**Search for the strain along [1-100] under uniaxial stress that gives TiTaC2 (R-3m) a target volume per atom**

At which strain along [1-100] under uniaxial stress does TiTaC2 (R-3m) have a volume per atom of 10.43 Å³? A deviation of up to 0.01 Å³ is accepted. The search uses PBEsol calculations run in VASP. Only the settings -0.8, 0, +0.8 and +1.6 % are available for runs.

At +0.8 %, the first run gives 10.52 Å³. Status: the value is too high. Known relation: stretching a crystal usually gives it more volume. Next setting: −0.8 %. Result: 10.43 Å³. The condition is fulfilled. No further runs are needed.